The pressure at which the volume per atom of Ba3Ti2SnO9 (P4/mmm) reaches 12.99 Å³, within 0.06 Å³, is determined from calculations with PET-OMat-S in UPET. Runs can be carried out at 0, 4, 8 and 16 GPa and at no other settings.

A first run at 0 GPa gives 13.65 Å³.

Because pressure lowers the volume per atom, and the current value is too high, the search was moved to 8 GPa. There, 13.02 Å³ was obtained.

The target value, 12.99 Å³, is thus reached within the tolerance, and the search was stopped.